Strain along [111] under uniaxial stress as a control on the mean nearest-neighbour distance of MgSe (rock salt)

The aim here is to find the strain along [111] under uniaxial stress at which MgSe (rock salt) attains a mean nearest-neighbour distance of 2.704 Å, to within 0.001 Å. The mean nearest-neighbour distance is computed with OFR2 in VASP. It should be kept in mind that the calculations were restricted to -4.5, -3, -1.5 and 0 %.

The search opens with a run at 0 %, which gives 2.711 Å.

The current value is too high, and the physics offers a clear guide here: stretching a crystal usually moves its atoms apart. Following this, the search turns to -1.5 %, where the value is 2.704 Å.

That result is close enough to the target, so no further runs are needed. In total the search took two runs.